The question addressed here is which of 15 crystals of space group R3 that contain germanium has a Young's modulus of 258.9 GPa, within 7.0 GPa. The Young's modulus is calculated with PBEsol in VASP, one candidate at a time.

Values of the formation energy, known from earlier calculations, are tabulated below for all candidates.

| candidate | formation energy (eV/atom) |
|---|---|
| MgCdGe2O6 | -1.895 |
| BaSr2Al3Ge3H3 | -0.553 |
| Co3NiSi3Ge | -0.574 |
| Ru4Si3Ge | -0.596 |
| Sr3Ga3Si2GeH3 | -0.490 |
| Ca3Ga3GeSn2H3 | -0.448 |
| Co3PdSi3Ge | -0.514 |
| Ba3Al3SiGe2H3 | -0.548 |
| Mg2TiGeO6 | -2.648 |
| Co3IrSi3Ge | -0.585 |
| Cd2SiGeO6 | -1.826 |
| Ni4Si3Ge | -0.423 |
| Co4Si3Ge | -0.611 |
| Ba2SrAl3Ge3H3 | -0.564 |
| Sr3Ga3SiGe2H3 | -0.512 |

Earlier results for crystals of space group R3 that contain germanium show that those with a higher formation energy mostly have a lower Young's modulus. This guides the choice of candidates.

The search begins with Co3PdSi3Ge, which gives 222.1 GPa. The result lies below the target. Moving to a lower formation energy, the next candidate is Co4Si3Ge, at -0.611 eV/atom, and it gives 297.5 GPa. As the value exceeds the target, the next candidate is chosen with a higher formation energy. This is BaSr2Al3Ge3H3 (-0.553 eV/atom), which yields 97.6 GPa. With the value too low, Ru4Si3Ge is chosen next for its lower formation energy of -0.596 eV/atom. Its result is 271.7 GPa. This is too high, so a crystal with a higher formation energy is taken next: Ba2SrAl3Ge3H3, whose formation energy is -0.564 eV/atom. It gives 96.0 GPa. Since the value is too low, a candidate with a lower formation energy follows, namely Co3IrSi3Ge with -0.585 eV/atom. The calculation gives 259.3 GPa. This crystal is therefore the one sought, and the search ends.